The goal is a volume per atom of 10.06 Å³ for SiC (P3m1), within 0.05 Å³, by adjusting the biaxial strain in the (11-20) plane. The runs below were done with HSEsol in the unnamed code. Only the following settings can be run: -1.5, 0, +1.5 and +3 %.

I started at 0 %, which gives 10.18 Å³. The value so far is too high. Since stretching a crystal usually gives it more volume, the next setting to try is −1.5 %, which gives 9.93 Å³. The search ends without a match. Settings −1.5 % and 0 % are neighbours, and their results bracket 10.06 Å³, yet both fall outside the tolerance. Of the two, 0 % comes closest at 10.18 Å³. Interpolating linearly between them puts the target at roughly −0.7 %.